Using LDA (VWN) in FLEUR, we calculate the effective hole mass of one candidate at a time, looking among 11 crystals that contain yttrium for one that gives 1.3 mₑ within 0.1 mₑ. The geometry of each crystal comes from an earlier relaxation with PBEsol, a separate method.

Before we start, it helps to look at the minimum direct gap of each candidate, which is known from earlier calculations.

\begin{tabular}{lrr}
\hline
candidate & structure & minimum direct gap (eV) \\
\hline
YInN2 & R-3m & 1.94 \\
CsYTe2 & R-3m & 1.76 \\
YAlO3 & P3m1 & 3.06 \\
Y2GaN3 & I4/mmm & 0.67 \\
YTaO4 & P-4m2 & 2.77 \\
YAlO3 & Imma & 4.32 \\
YScN2 & P3m1 & 1.84 \\
La4Y2O9 & C2/m & 3.86 \\
YAlN2 & P4/mmm & 0.50 \\
YBO3 & cubic perovskite & 3.78 \\
YScInN3 & I4mm & 0.56 \\
\hline
\end{tabular}

Earlier results for crystals that contain yttrium show that those with a larger minimum direct gap mostly have a larger effective hole mass. We can use this to guide our choice. To begin, we take La4Y2O9, which gives 1.7 mₑ. The result is above the target. Following the rule of thumb, we move to a smaller minimum direct gap and choose YTaO4 (2.77 eV), which gives 1.3 mₑ. We are now close enough to the target of 1.3 mₑ, and this crystal is the one we wanted.